The aim is to find the strain along [001] under uniaxial stress that gives SiGe (Pmma) a volume per atom of 21.062 Å³, to within 0.010 Å³. We run calculations with PBEsol in VASP to find it. The runs are limited to -2.4, -1.6, -0.8 and 0 %.

We begin with a run at 0 %. It gives 21.279 Å³. It is known that stretching a crystal usually gives it more volume. The current value is too high, so the next setting was -1.6 %. This run gave 21.130 Å³. A straight line through the last two runs reaches the target at about -2.33 %. The nearest setting we can use is -2.4 %. It gives 21.059 Å³. This is within the tolerance of the target, so the search ends.